We searched 12 crystals that contain germanium for a crystal whose volume per atom equals 23.01 Å³ to within 0.70 Å³, calculating one candidate at a time with AM05 in VASP.

The following table gives the mean atomic mass of each candidate, which was available beforehand.

<table>
<tr><th>candidate</th><th>mean atomic mass (u)</th></tr>
<tr><td>LaAlGe (I4_1md)</td><td>79.5</td></tr>
<tr><td>TiTaGe (I4/mmm)</td><td>100.5</td></tr>
<tr><td>Ge7Sn (Pmm2)</td><td>78.4</td></tr>
<tr><td>LaIr3Ge2 (P6/mmm)</td><td>143.5</td></tr>
<tr><td>Si2GeSnO8 (Pmmm)</td><td>31.3</td></tr>
<tr><td>GeSn (P2)</td><td>95.7</td></tr>
<tr><td>TiGe2SnO6 (P4/mmm)</td><td>40.8</td></tr>
<tr><td>Mn2NiPd3Ge3 (Amm2)</td><td>78.4</td></tr>
<tr><td>TiGeSnC (P3m1)</td><td>62.8</td></tr>
<tr><td>ZnGeP2 (I-42d)</td><td>50.0</td></tr>
<tr><td>GeSb2Te2Se2 (I-4m2)</td><td>104.2</td></tr>
<tr><td>GeSnTe2 (P4/mmm)</td><td>111.6</td></tr>
</table>

Candidates were selected using the trend found earlier for crystals that contain germanium: a higher mean atomic mass mostly came with a larger volume per atom.

1. For TiGeSnC, the first crystal calculated, the result was 18.32 Å³.
2. The value was below the target. A crystal with a higher mean atomic mass, GeSn at 95.7 u, was calculated next and yielded 22.65 Å³.

This matched the target of 23.01 Å³ within the tolerance, so this crystal was the one being looked for.